**Finding a wanted minimum direct gap among crystals that contain silicon**

Here the question is which of 9 crystals that contain silicon has a minimum direct gap of 5.292 eV, within 0.300 eV. To answer it, I calculate the minimum direct gap with HSE06@PBE in GPAW, one crystal at a time. For the structures themselves I relied on a prior relaxation with PBE. The following list shows the mean atomic mass of all candidates, which is available before the search begins.

```json
[
  {"candidate": "Zr2SiGeO8", "structure": "Cmmm", "mean atomic mass (u)": 34.26},
  {"candidate": "Ba6SiGeI4", "structure": "Fdd2", "mean atomic mass (u)": 119.36},
  {"candidate": "Si5Ge6Sn", "structure": "P-4m2", "mean atomic mass (u)": 57.91},
  {"candidate": "Mg4Hf2SiSnN8", "structure": "P1", "mean atomic mass (u)": 44.57},
  {"candidate": "ZrSi3O8", "structure": "R3m", "mean atomic mass (u)": 25.29},
  {"candidate": "SiO2", "structure": "C2/c", "mean atomic mass (u)": 20.03},
  {"candidate": "SiO2", "structure": "P4_32_12", "mean atomic mass (u)": 20.03},
  {"candidate": "ZrSiO4", "structure": "R-3m", "mean atomic mass (u)": 30.55},
  {"candidate": "Si3Ge", "structure": "R3m", "mean atomic mass (u)": 39.22}
]
```

Within crystals that contain silicon, the earlier data show that a higher mean atomic mass usually means a smaller minimum direct gap. This guides which crystal I look at next.

I begin the search with SiO2 (C2/c) and obtain a minimum direct gap of 7.416 eV. Since the value is too high, I choose a crystal with a higher mean atomic mass, namely Si3Ge at 39.22 u. Its result is 1.658 eV. The linear estimate from the last two results is a mean atomic mass of about 27.11 u. Among the remaining crystals, ZrSi3O8 with 25.29 u is nearest, and its result is 6.147 eV. A linear estimate based on the last two results points to a mean atomic mass of about 27.94 u. With 30.55 u, ZrSiO4 is the closest candidate left. It gives 5.501 eV. So this is the crystal the search was after, and I stop here.